### Searching crystals of space group Cm that contain carbon for a target density of states near the Fermi level

The goal is a density of states near the Fermi level of 0.10 states/eV per atom, within 0.01 states/eV per atom, among 11 crystals of space group Cm that contain carbon. Each candidate is calculated in turn, using r2SCAN in GPAW. Each candidate's mean atomic mass is known beforehand and given below.

\begin{tabular}{lr}
\hline
candidate & mean atomic mass (u) \\
\hline
Si2GeC & 35 \\
Ta3Ge3SnC & 111 \\
TaNb2C3 & 67 \\
GePb2C & 125 \\
Si2GeSnC2 & 45 \\
Si4Ge4SnC & 53 \\
ZrHfCN & 74 \\
Sn5C3 & 79 \\
W4MoC5 & 89 \\
Si5C3 & 22 \\
GePb6C & 166 \\
\hline
\end{tabular}

The choice is guided by earlier results for crystals of space group Cm that contain carbon: where the mean atomic mass is higher, the density of states near the Fermi level is mostly higher as well.

1. For Ta3Ge3SnC, the first candidate, the result is 0.34 states/eV per atom.
2. Too high. Moving to a lower mean atomic mass, we try TaNb2C3 (67 u) and get 0.78 states/eV per atom.
3. This run on TaNb2C3 went the wrong way, showing that mean atomic mass is not the only factor. We continue the search. With the result too high, we turn to Si2GeC, which has a lower mean atomic mass (35 u). Result: 0.10 states/eV per atom.

After three runs, Si2GeC gives 0.10 states/eV per atom, which meets the target of 0.10 states/eV per atom.